The task is to find, among 11 crystals that contain yttrium, one whose longitudinal speed of sound is 6.705 km/s within 0.100 km/s. The longitudinal speed of sound comes from HSE06 calculations in the unnamed code, run for one candidate at a time. Here is the volume per atom of each candidate, taken from earlier calculations:

```json
[
  {"candidate": "Y3Zn2Ag", "structure": "P4/mmm", "volume per atom (Å³)": 23.43},
  {"candidate": "Y2TaP3O", "structure": "Immm", "volume per atom (Å³)": 19.68},
  {"candidate": "YGaCO", "structure": "P6_3mc", "volume per atom (Å³)": 13.60},
  {"candidate": "CaYFe2O5", "structure": "P4/mmm", "volume per atom (Å³)": 12.15},
  {"candidate": "YTaO4", "structure": "Cmc2_1", "volume per atom (Å³)": 13.17},
  {"candidate": "SrYFe2O5", "structure": "P4/mmm", "volume per atom (Å³)": 12.39},
  {"candidate": "YTaN2", "structure": "P6_3/mmc", "volume per atom (Å³)": 11.92},
  {"candidate": "Y2Se3", "structure": "P-3m1", "volume per atom (Å³)": 26.80},
  {"candidate": "YScO3", "structure": "Pmn2_1", "volume per atom (Å³)": 11.61},
  {"candidate": "Y3Mg2Al", "structure": "P-3m1", "volume per atom (Å³)": 25.94},
  {"candidate": "Y2O3", "structure": "Pnma", "volume per atom (Å³)": 12.73}
]
```

The choice follows a trend seen in earlier results for crystals that contain yttrium: those with a larger volume per atom mostly have a lower longitudinal speed of sound.

1. Starting with Y3Mg2Al, the calculated longitudinal speed of sound is 5.215 km/s.
2. The result is below the target, so I moved to a crystal with a smaller volume per atom, namely Y2TaP3O at 19.68 Å³. It gives 5.921 km/s.
3. The straight line through the two most recent results crosses the target at a volume per atom of about 12.73 Å³. Y2O3, at 12.73 Å³, is the closest candidate left and gives 6.505 km/s.
4. The last result lies below the target. Going to a smaller volume per atom, the choice is YScO3 with 11.61 Å³, giving 6.635 km/s.

The value is acceptably close to 6.705 km/s, which makes this crystal the answer.